# Finding the biaxial strain in the (0001) plane at which Ga2InP3 (P3m1) reaches a target volume per atom

The question addressed here is which biaxial strain in the (0001) plane brings the volume per atom of Ga2InP3 (P3m1) to 21.759 Å³, to within 0.040 Å³, and it is answered by a series of r2SCAN calculations with VASP. Only the settings -2.25, -1.5, -0.75 and 0 % are admissible in the runs, which means that the search proceeds over these values alone.

At 0 %, the starting point of the search, the result is 22.044 Å³. As the current result is too high and stretching a crystal usually gives it more volume, the search continues on the side this indicates, with −1.5 %. That run gives 21.516 Å³. A linear estimate based on the two latest runs puts the target near −0.81 %. Running at −0.75 %, the nearest available setting, we obtain 21.767 Å³. The result therefore agrees with the target of 21.759 Å³ within the tolerance, and no further runs are needed.